At what share of Cd replaced by Hg does the lattice parameter a of CdS (wurtzite) reach 4.1450 Å, to within 0.0010 Å? In this example we answer that question with PET-OMAD-S calculations in UPET 0.3.1. Runs are possible at 0, 25, 50, 75 and 100 %, and at no other settings in between or beyond these.

Our first calculation is at 25 %. The result is 4.1343 Å. This is below the target. To see which way to move, we need a second run, so we try 0 % and get 4.1256 Å. If we draw a straight line through the last two results, it meets the target at roughly 56 %. We therefore run at 50 %, the closest available setting, and get 4.1423 Å. Since the last step did not go far enough, we carry on in the same direction to 75 % and obtain 4.1474 Å. No setting meets the tolerance. The target of 4.1450 Å falls between the results for 50 % and 75 %, which are next to each other in the list of settings. Of these, 75 % comes closest, giving 4.1474 Å. Drawing a straight line between the two results suggests the target would be reached at roughly 63 %.